### The biaxial strain in its plane at which W2SeS3 (single layer) reaches a given mean nearest-neighbour distance

Question: at which biaxial strain in its plane does the mean nearest-neighbour distance of W2SeS3 (single layer) reach 2.4291 Å, within 0.0030 Å? Calculations with Stillinger-Weber in LAMMPS 22 Jul 2025 answer it. Runs can be made only at 0, +1, +2 and +4 %. Settings in between cannot be run.

Start at +4 %. Result: 2.4599 Å. Because stretching a crystal usually moves its atoms apart and the current value is too high, the next setting to try is +1 %. This yields 2.4208 Å. From the last two runs, a straight line puts the target at about +1.6 %. At +2 % the value is 2.4340 Å. Neighbouring settings +1 % and +2 % bracket the target 2.4291 Å. Both results miss the tolerance. So no available setting works. The nearest result belongs to +2 %: 2.4340 Å. Interpolating linearly gives about +1.6 %.

The table lists all runs described above, in the order they were made.

| strain (%) | mean nearest-neighbour distance (Å) |
|---|---|
| 4 | 2.4599 |
| 1 | 2.4208 |
| 2 | 2.4340 |